What we want is the biaxial strain in the (001) plane at which SrSe (rock salt) has a minimum direct gap of 3.32 eV, give or take 0.01 eV. To find it, we run r2SCAN calculations in GPAW 26.7.0. Our options for the calculation are -3, -1.5, 0, +1.5 and +3 %. Any answer has to be one of these.

The first run, at 0 %, gives 3.27 eV. The result is too low. To find out which way to go, we need a second point, taken at +3 %, and it comes out at 3.32 eV. Close enough to 3.32 eV, and the search ends after two runs.